This memo describes a search for the strain along [100] under uniaxial stress at which AlInAsP (Pmm2) has a mean nearest-neighbour distance of 2.460 Å, with a tolerance of 0.001 Å. The calculations use PBEsol in GPAW. Calculations are available only at the following settings: -2, -1, 0, +1 and +2 %.

A first calculation at +1 % yields 2.455 Å.

The value so far is too low. Since stretching a crystal usually moves its atoms apart, the next run uses +2 %, which gives 2.460 Å. This is within the tolerance of the target, and the search ends.